Finding the number of layers at which HfSe2 (CdI2 type) reaches a target electron affinity

We want the number of layers at which HfSe2 (CdI2 type) has an electron affinity of 5.321 eV. A tolerance of 0.006 eV is allowed. The runs use LDA in SIESTA. Before these calculations, the structures had been relaxed with PBE+D3(BJ). The setting is limited to a fixed set. It can take 1, 2, 3 and 4 layers, and nothing in between.

Starting at 3 layers gives 5.305 eV.

Too low. With one point the direction is unclear. A second run at 2 layers gives 5.271 eV.

The last step went the wrong way. So the next run is on the other side, at 4 layers. It gives 5.324 eV.

The result lies within the tolerance, so the search is over.